### Adjustment of biaxial strain in the (001) plane to obtain a prescribed volume per atom for CsAuBr3 (I4/mmm)

For CsAuBr3 (I4/mmm), the biaxial strain in the (001) plane is varied until the volume per atom comes within 0.100 Å³ of 34.414 Å³, with each setting calculated in MACE at the MACE-MPA-0+D3(BJ) level. Only the settings -2.4, -1.6, -0.8 and 0 % are available for runs.

A first calculation at 0 % yields 34.761 Å³.
Because stretching a crystal usually gives it more volume and the current value is too high, -1.6 % is chosen for the next run. It yields 33.670 Å³.
A straight line through the last two runs reaches the target at about -0.51 %. The nearest available setting, -0.8 %, is used next and gives 34.215 Å³.
Neither -0.8 % nor 0 % gives a result within the tolerance, although the target of 34.414 Å³ lies between their results and no setting exists between them. The nearest result is 34.215 Å³, obtained for -0.8 %. By straight-line interpolation, the target would be reached at about -0.51 %.

The runs are summarized in the following table in chronological order.

| strain (%) | volume per atom (Å³) |
|---|---|
| 0 | 34.761 |
| -1.6 | 33.670 |
| -0.8 | 34.215 |